At which biaxial strain in the (001) plane does the density of Zn4PdPt3 (Pmm2) reach 13.858 g/cm³, within 0.008 g/cm³? We answer this with calculations using PBEsol in VASP. Only the settings 0, +0.75, +1.5 and +2.25 % can be used for the runs, so we have to pick from this list.

For a start, we try +0.75 %, which gives 13.949 g/cm³.

So far the value is too high. Here some physics helps: stretching a crystal usually lowers its density. Following that, we try +2.25 % and get 13.853 g/cm³.

This result is within the tolerance, and we are done after two runs.

An interpolation between the runs puts the exact value of 13.858 g/cm³ at about +2.172 %.